# Screening crystals that contain phosphorus by volume per atom

Which of 12 crystals that contain phosphorus has a volume per atom of 44.8 Å³, within 0.5 Å³? Each candidate is calculated in turn. The calculations use MACE-MPA-0 in MACE 0.3.16.

The mean atomic mass of every candidate is already known. It is listed below.

<table>
<tr><th>candidate</th><th>structure</th><th>mean atomic mass (u)</th></tr>
<tr><td>In3As2P</td><td>C222_1</td><td>87.55</td></tr>
<tr><td>In8SbAsP6</td><td>Cm</td><td>81.32</td></tr>
<tr><td>AlIn2P3</td><td>P3m1</td><td>58.26</td></tr>
<tr><td>Al2Ga2Sb2PN</td><td>P2</td><td>60.24</td></tr>
<tr><td>LaPb2PO6</td><td>Fm-3m</td><td>68.03</td></tr>
<tr><td>Al2GaP2N</td><td>I-4m2</td><td>33.27</td></tr>
<tr><td>Al4Sb3P</td><td>P-43m</td><td>63.02</td></tr>
<tr><td>Cs4ZnAsP</td><td>R3m</td><td>100.42</td></tr>
<tr><td>Al2InP3</td><td>Cm</td><td>43.62</td></tr>
<tr><td>Ag6SbPS6</td><td>R3</td><td>70.88</td></tr>
<tr><td>TiPtSiP</td><td>P4/nmm</td><td>75.50</td></tr>
<tr><td>Al3GaIn2P6</td><td>Cm</td><td>47.18</td></tr>
</table>

The candidates are crystals that contain phosphorus. For such crystals that contain phosphorus, earlier results link a higher mean atomic mass with a larger volume per atom in most cases. The choice relies on this link.

The search starts with Al2GaP2N. The result is 16.6 Å³.

The result is below the target. So a crystal with a higher mean atomic mass comes next: Cs4ZnAsP, at 100.42 u. It yields 44.9 Å³.

The match is found. The search ends here, after two runs.